For Nb2ZnSe6 (P4_2/mnm), we look for the pressure that gives a lattice parameter c of 10.96 Å within 0.01 Å. Each run is a calculation with MACE-MPA-0 in MACE. Calculations can be carried out only at the following settings: 0, 2, 4, 6 and 8 GPa.

The first run, at 0 GPa, gives 11.10 Å. Because the current value is too high and pressure usually shortens the lattice parameters, the setting is moved accordingly. The run at 2 GPa gives 11.03 Å. The last two runs suggest, by a linear estimate, a setting of about 4.0 GPa. The closest one available is 4 GPa, and it yields 10.96 Å. With this value the target of 10.96 Å is met within the tolerance, and the search is finished.

All of the runs discussed so far are collected in the following table, in the order of execution.

| pressure (GPa) | c (Å) |
|---|---|
| 0 | 11.10 |
| 2 | 11.03 |
| 4 | 10.96 |